We have 11 crystals of two elements and want one with a bulk modulus of 164.7 GPa, give or take 8.0 GPa. The bulk modulus is calculated with r2SCAN, using the unnamed code, for one crystal at a time. Before starting, it helps to look at what is already known. The volume per atom of each candidate has been calculated before and is given below.

```
candidate         volume per atom (Å³)
MoO3 (ReO3 type)                  13.6
CrN (I4/mmm)                       8.9
TiCo (CsCl type)                  13.3
Nb3Bi (Pm-3n)                     19.2
ThN (rock salt)                   17.3
BaIn2 (P4/nmm)                    34.7
TaMo2 (I4/mmm)                    16.3
Cu2O (Pn-3m)                      12.8
GaAs (wurtzite)                   22.7
ReW3 (P4_2/mmc)                   15.8
LiAu8 (I4/mmm)                    17.0
```

Among crystals of two elements, a larger volume per atom has mostly gone with a lower bulk modulus in earlier results. This tells us where to look first.

1. The search starts at MoO3, and the bulk modulus we obtain is 231.3 GPa.
2. Since we are above the target, we move to a larger volume per atom. The candidate is ThN (17.3 Å³), and it gives 186.3 GPa.
3. Fitting a straight line through the last two points, we aim for a volume per atom of about 19.1 Å³. That leads us to Nb3Bi (19.2 Å³), which gives 167.9 GPa.

This crystal meets the target of 164.7 GPa within the tolerance, so it is the one we were looking for. The search took three runs.